This entry searches 11 crystals that contain yttrium for an elastic constant C13 of 108.92 GPa, allowing a deviation of 4.00 GPa. Each candidate is calculated separately with PBEsol in VASP. Previous calculations have established the mean nearest-neighbour distance of all candidates. The values are collected in the table that follows.

```json
[
  {"candidate": "Cs2YAgCl6", "structure": "P4/mmm", "mean nearest-neighbour distance (Å)": 2.767},
  {"candidate": "LiYSe2", "structure": "R-3m", "mean nearest-neighbour distance (Å)": 2.803},
  {"candidate": "YScAl2N4", "structure": "R-3m", "mean nearest-neighbour distance (Å)": 2.164},
  {"candidate": "YV2InO8", "structure": "I-4", "mean nearest-neighbour distance (Å)": 1.822},
  {"candidate": "YScAl2N4", "structure": "P-42m", "mean nearest-neighbour distance (Å)": 1.997},
  {"candidate": "YGaO3", "structure": "R32", "mean nearest-neighbour distance (Å)": 2.064},
  {"candidate": "YAu2", "structure": "I4/mmm", "mean nearest-neighbour distance (Å)": 2.974},
  {"candidate": "YAlAs2", "structure": "P4/mmm", "mean nearest-neighbour distance (Å)": 2.772},
  {"candidate": "YRu2Si2", "structure": "I4/mmm", "mean nearest-neighbour distance (Å)": 2.515},
  {"candidate": "YZrHf2", "structure": "P-6m2", "mean nearest-neighbour distance (Å)": 3.129},
  {"candidate": "LaYSe3", "structure": "P3m1", "mean nearest-neighbour distance (Å)": 2.888}
]
```

Within crystals that contain yttrium, earlier calculations show that a lower elastic constant C13 mostly accompanies a larger mean nearest-neighbour distance. Candidates are chosen with this in mind.

The first calculation concerns YZrHf2, and the result is 51.31 GPa. The value lies below the target. The search therefore turns to YRu2Si2, whose mean nearest-neighbour distance of 2.515 Å is smaller, and obtains 111.82 GPa. Since this result is within the tolerance, the crystal in question is the one looked for.